# Search for the pressure that gives NaTlO2 (R-3m) a target volume per atom

Sought: the pressure at which the volume per atom of NaTlO2 (R-3m) reaches 12.82 Å³, within 0.03 Å³. This is answered by calculations with PET-OMAD-S in UPET 0.3.1. Runs are restricted to the settings 0, 1.5, 3 and 4.5 GPa.

At 0 GPa, the first result is 13.53 Å³. So far the result is too high. It is known that pressure lowers the volume per atom. The next setting was therefore 3 GPa, which gave 13.03 Å³. A straight line through the last two runs reaches the target at about 4.3 GPa. The nearest available setting, 4.5 GPa, gives 12.83 Å³. With this, the target of 12.82 Å³ is matched within the tolerance. The search ends here.